## Picking a crystal from point defects in crystals that contain germanium by its substitution energy

One of 12 point defects in crystals that contain germanium is wanted with a substitution energy of 0.990 eV, within 0.200 eV. Candidates are calculated one at a time with PBE, using VASP 6.6.1. Previous calculations supply the starting point here, namely the change in volume per atom of each candidate:

```
candidate   crystal structure                                                            defect  change in volume (%)
In2Ge2O7                Fd-3m                                        Pb-doped, cell of 44 atoms                  1.46
WMoSi2Ge2                P4mm                                         V-doped, cell of 24 atoms                 -0.61
Si3GeC2                Cmc2_1                                         N-doped, cell of 24 atoms                  0.20
Si7Ge                   P-4m2  B-doped, −3% biaxial strain in the (001) plane, cell of 32 atoms                 -1.28
Si2GeSn                  P3m1                                        Al-doped, cell of 36 atoms                  0.27
Si5Ge                    C2/m                                        Sb-doped, cell of 24 atoms                  1.55
W4Si7Ge                  Amm2                                        As-doped, cell of 24 atoms                  1.08
Mg4GeSnO8                P3m1                                        Ag-doped, cell of 28 atoms                  3.27
Hf3Ge3N8                  P-6                                        Al-doped, cell of 28 atoms                  0.24
Zr3GeO8                 I-42m                                        Nb-doped, cell of 24 atoms                 -0.54
Si2GeC                     Cm                                        As-doped, cell of 32 atoms                  0.18
SiGe2Sn3N8               Imm2                                        Bi-doped, cell of 28 atoms                  4.60
```

For point defects in crystals that contain germanium, previous calculations show that those with a larger change in volume per atom usually also have a higher substitution energy, and the search makes use of this trend.

The first candidate is Al-doped Hf3Ge3N8, and its substitution energy comes out at -1.163 eV. Being too low, the result points towards a larger change in volume per atom, so Sb-doped Si5Ge is tried next. Its change in volume per atom is 1.55 %, and it yields 0.917 eV. This result is close enough to the target of 0.990 eV, which makes this crystal the one sought.